In this part we want to find which of 10 films that contain antimony has a work function of 4.486 eV, within 0.040 eV. The work function is calculated for one candidate at a time with PBE in SIESTA.

We start from the mean nearest-neighbour distances of the candidates, which were calculated before:

<table>
<tr><th>candidate</th><th>crystal structure</th><th>film</th><th>mean nearest-neighbour distance (Å)</th></tr>
<tr><td>LuScBiSb(11-20)</td><td>–</td><td>9 Å, Bi at the surface</td><td>2.9374</td></tr>
<tr><td>NbSbF(11-20)</td><td>R3m</td><td>6.1 Å</td><td>2.3223</td></tr>
<tr><td>Ni3Sn2Sb2(001)</td><td>C2/m</td><td>10.4 Å</td><td>2.5942</td></tr>
<tr><td>MgZrSb2(11-20)</td><td>R-3m</td><td>6.0 Å</td><td>2.9082</td></tr>
<tr><td>BiSb3(0001)</td><td>–</td><td>15 Å, Bi at the surface</td><td>2.9713</td></tr>
<tr><td>Zr3PbSb2(001)</td><td>–</td><td>8 Å, Pb at the surface</td><td>2.9277</td></tr>
<tr><td>PdSb(10-10)</td><td>NiAs type</td><td>7.2 Å</td><td>2.7307</td></tr>
<tr><td>MnSb3P(110)</td><td>–</td><td>8 Å, P at the surface</td><td>2.5199</td></tr>
<tr><td>In2SbAs(11-20)</td><td>R-3m</td><td>8.3 Å</td><td>2.8346</td></tr>
<tr><td>MnNiSb(110)</td><td>half-Heusler</td><td>10.4 Å</td><td>2.5128</td></tr>
</table>

To pick candidates, we used a trend from earlier results for films that contain antimony. There, a larger mean nearest-neighbour distance mostly comes with a smaller work function.

First we calculated Zr3PbSb2(001): 3.648 eV.

The result is too low. MnNiSb(110), with a mean nearest-neighbour distance of 2.5128 Å, is a candidate with a smaller mean nearest-neighbour distance, and it gives 4.286 eV.

Drawing a straight line through the two latest results, we expect the target near a mean nearest-neighbour distance of 2.3827 Å. The closest remaining candidate is NbSbF(11-20) at 2.3223 Å, which gives 4.485 eV.

This matches 4.486 eV within the tolerance, so the search is over.